I look for the biaxial strain in the (001) plane at which the density of Cr3Si (Pm-3n) comes to 6.714 g/cm³, within 0.010 g/cm³, using SCAN in VASP 6.6.1. I could only run the calculations at 0, +1, +2 and +3 %.

At 0 %, the first result is 6.904 g/cm³. So far the result is too high, and stretching a crystal usually lowers its density. I therefore tried +2 % next and got 6.712 g/cm³. This is within the tolerance, so I stopped after two runs.